Target: a band gap of 4.558 eV, give or take 0.200 eV. Candidates: 12 crystals of three elements. Method: PBEsol+D3 in SIESTA 5.4.2, one crystal per run. Structure relaxation was done separately, with PBE. The table lists the known mean atomic mass of each candidate.

```
candidate        mean atomic mass (u)
MgGa2O4 (Imma)                  32.54
MgSiN2 (Pna2_1)                 20.10
Al5GaN6 (Cm)                    24.06
Hg6SeS5 (P3m1)                 120.23
Cd6SeS5 (P3m1)                  76.14
Zn5CdS6 (P3m1)                  52.64
Zn4Te3Se (R3m)                  90.41
Cd5Te2S3 (R3m)                  91.34
Al6As5P (Cm)                    47.29
SrCO3 (Pnma)                    29.53
Si2GeO6 (C2)                    24.98
RbAuBr3 (C2/m)                 104.43
```

In earlier results for crystals of three elements, mean atomic mass and band gap mostly move in opposite directions: a higher mean atomic mass, a smaller band gap. That tells us where to look.

The first run, for Hg6SeS5, gives 0.000 eV.

Too low, so we go to a lower mean atomic mass: Si2GeO6 (24.98 u), which gives 4.520 eV.

This is the crystal that was sought, with a value matching 4.558 eV.